We seek the biaxial strain in the (001) plane at which Al2SnO5 (Cmcm) has a mean nearest-neighbour distance of 1.845 Å, to within 0.002 Å, and determine it with rigid-ion Morse calculations in LAMMPS 22 Jul 2025. We are restricted to the settings -0.8, 0, +0.8 and +1.6 %, since these are the only ones for which calculations can be run.

The search starts at 0 %, where the calculation gives 1.836 Å. The value so far is too low. Since stretching a crystal usually moves its atoms apart, the next setting lies on the side that corrects this, and it is +1.6 %. It gives 1.856 Å. A straight line through the last two runs reaches the target at about +0.72 %. The nearest setting available is +0.8 %, which gives 1.846 Å. This lies within the tolerance of the target, so the search ends after three runs.